Which biaxial strain in the (001) plane gives EuCo2Si2 (I4/mmm) a density of 6.92 g/cm³, to a tolerance of 0.01 g/cm³? Runs with MACE-MPA-0 in MACE 0.3.16 settle the question. The available runs are limited to the settings -3, -2, -1 and 0 %.

The first calculation, at −3 %, yields 7.07 g/cm³. The search has so far produced a value that is too high. Because stretching a crystal usually lowers its density, it proceeds to −2 %, where the result is 7.04 g/cm³. The change was in the right direction but too small, and 0 %, further along, is tried next, giving 6.92 g/cm³. The result meets the target within the tolerance, and the search stops here, after three runs.